### Finding the number of layers that gives MoTe2 (P6_3/mmc) the electron affinity we want

We want the number of layers at which the electron affinity of MoTe2 (P6_3/mmc) reaches 3.899 eV, within 0.004 eV, and we find it with r2SCAN+rVV10 calculations in the unnamed code. The settings we can actually compute are 1, 2, 3 and 4 layers, and that is the full list.

At 2 layers, our first calculation gives 3.912 eV. We're above the target, but with a single run we can't tell which direction helps. So we run at 4 layers and get 4.003 eV. We went the wrong way, so the next run is at 1 layer, on the other side. It gives 3.901 eV. We now hit 3.899 eV within the tolerance, which finishes the search after three runs.